The task is to find the pressure at which V3Sn (P6_3/mmc) has a lattice parameter c of 4.47 Å, to within 0.01 Å. The calculations use r2SCAN in VASP 6.6.1. We can only run the calculation at the following settings: 0, 2, 4 and 8 GPa.

The first run, at 0 GPa, gives 4.51 Å. At this point the value is too high. Recall that pressure usually shortens the lattice parameters. Following this, we move to 4 GPa, which gives 4.47 Å. This matches the target of 4.47 Å within the tolerance, so the search stops after two runs.